### Minimum direct gap of W2Mo2SeS7 (Pm) as a function of biaxial strain in the (001) plane

This entry tracks a search over biaxial strain in the (001) plane for W2Mo2SeS7 (Pm). The target is a minimum direct gap of 1.351 eV within 0.006 eV, and each run uses LDA in VASP 6.6.1. Before these calculations, all crystal structures had been relaxed with PBE+D3(BJ). Runs can be done at -1.5, -1, -0.5 and 0 % only.

Run 1, at 0 %, comes out at 1.395 eV. With the starting run at the edge of the range and its value too high, all remaining candidates lie on one side. Result for -0.5 %: 1.366 eV. Still short of the target, though the direction was right. Next is -1 %, with 1.337 eV. Closing this search with no hit. Best result is 1.337 eV from -1 %. The target, 1.351 eV, falls between the results for the adjacent settings -1 % and -0.5 %, and a straight line between them would reach it near -0.76 %.